## Crystals of space group I-4 that contain selenium: looking for a given static permittivity

We are looking for a crystal among 12 crystals of space group I-4 that contain selenium whose static permittivity is 9.17, give or take 0.10. Each candidate is calculated separately with PBEsol in VASP 6.6.1.

We start from the band gap of each candidate, which earlier calculations provide. The table shows the values.

```
candidate  band gap (eV)
AlPSe4             1.052
Zn4BeSe5           1.730
CaAl2Se4           2.884
ZnAl2Se4           2.201
Mg5Te4Se           2.285
Al2CdSe4           2.025
BeSeO4             4.116
ZnAlGaSe4          1.891
BPSe4              0.912
MgAlGaSe4          2.220
AlInCdSe4          1.397
ZnAlInSe4          1.446
```

Among crystals of space group I-4 that contain selenium, a larger band gap mostly goes with a lower static permittivity, according to earlier results. That helps us decide which candidate to try. We start with ZnAlInSe4, which gives 10.53. To bring the result down, we choose ZnAl2Se4, whose band gap of 2.201 eV is larger. Its result is 9.22. This is the one we were looking for, found after two runs.